At what pressure does the lattice parameter a of Al2CO (P-6m2) reach 3.4230 Å, within 0.0030 Å? We answer this with r2SCAN calculations in VASP. Runs are limited to 0, 3, 6 and 9 GPa, and no intermediate settings are available.

At 6 GPa, the starting point, the result is 3.4038 Å. Physically, pressure usually shortens the lattice parameters. As the value so far is too low, the next run was made with 0 GPa, which yields 3.4422 Å.

A linear estimate from the last two results places the target near 3.0 GPa. We therefore run at 3 GPa, the closest available setting, and obtain 3.4223 Å. This lies within the tolerance, and the search is complete after three runs in total.

All runs mentioned in this section appear in the table that follows, arranged in the order of their execution.

| pressure (GPa) | a (Å) |
|---|---|
| 6 | 3.4038 |
| 0 | 3.4422 |
| 3 | 3.4223 |